Aim: find the biaxial strain in its plane at which Ga2SeS (single layer) has a film height of 4.693 Å (tolerance 0.006 Å). Method: PET-OMat-S, run in UPET. Calculations are limited to the settings -2, -1, 0, +1 and +2 %.

First run at 0 %: 4.720 Å.
Since the value is too high and one run cannot show the trend, a run at -1 % follows. It gives 4.751 Å.
The last two runs, joined by a straight line, meet the target at roughly +0.9 %. Using +1 %, the nearest available, gives 4.689 Å.
That meets the target of 4.693 Å within tolerance. No further runs needed.